# Search for the biaxial strain in the (0001) plane that gives MoSeS (P6_3mc) the wanted density

Calculations with rev-vdW-DF2 (CP2K) were used to establish which biaxial strain in the (0001) plane brings the density of MoSeS (P6_3mc) to 5.88 g/cm³, with a tolerance of 0.01 g/cm³. Runs are restricted to 0, +0.8, +1.6 and +2.4 %.

At +2.4 %, the initial value is 5.68 g/cm³. The value obtained so far is too low. Since stretching a crystal usually lowers its density, the next run uses +1.6 %, which gives 5.75 g/cm³. From a straight line through the two most recent results, the target should be met at roughly +0.11 %. At 0 %, the nearest available setting, the result is 5.89 g/cm³. The result meets the target of 5.88 g/cm³ within the tolerance, which ends the search.